**Finding the biaxial strain in the (111) plane that gives Mg3ZnTe4 (P-43m) the wanted minimum direct gap**

Goal: find the biaxial strain in the (111) plane at which the minimum direct gap of Mg3ZnTe4 (P-43m) is 2.261 eV, give or take 0.030 eV. The calculations are done with HSE06 in VASP 6.6.1. All geometries were relaxed with r2SCAN beforehand. Only a fixed set of settings is available for runs, namely 0, +1.5, +3 and +4.5 %.

Our first run is at 0 %, with a result of 2.773 eV. The first run already used the setting at one end of the range, and the result came out too high. That leaves only the settings on one side, so the next run uses +1.5 %, which gives 2.595 eV. A linear estimate based on the last two runs lands at about +4.3 %. The run at the nearest setting, +4.5 %, gives 2.260 eV. That lands within the tolerance, so we are done after three runs.